At which biaxial strain in the (11-20) plane does Ba2AuPtAs2 (P-6m2) reach a density of 8.502 g/cm³, to within 0.020 g/cm³? This is settled by PET-MAD-S 1.6 calculations run in UPET 0.3.1. Runs can be done at -1.5, -0.75, 0, +0.75 and +1.5 % only.

First run at -0.75 %: 8.545 g/cm³. Result too high at this point. It is known that stretching a crystal usually lowers its density. Following that, +0.75 % was tried and gave 8.384 g/cm³. From the last two runs, a linear estimate gives roughly -0.35 %. The closest setting that can be run is 0 %, and it yields 8.463 g/cm³. Closing this search with no hit. Best result is 8.463 g/cm³ from 0 %. The target, 8.502 g/cm³, falls between the results for the adjacent settings -0.75 % and 0 %, and a straight line between them would reach it near -0.36 %.